Here the question is at what pressure the volume per atom of AlGaCoPd (P4mm) comes to 12.990 Å³ within 0.030 Å³, and it is answered by PET-OMat-S calculations run in UPET 0.3.1. Runs are restricted to 0, 2, 4, 6 and 8 GPa.

The search begins at 6 GPa, where the result is 12.850 Å³.

Because pressure lowers the volume per atom, a result that is too low points to 2 GPa as the next setting. That run gives 13.168 Å³.

From a straight line through the two most recent results, the target should be met at roughly 4.2 GPa. At 4 GPa, the nearest available setting, the result is 13.004 Å³.

This meets the target: at 4 GPa the value is 13.004 Å³, after three runs in total.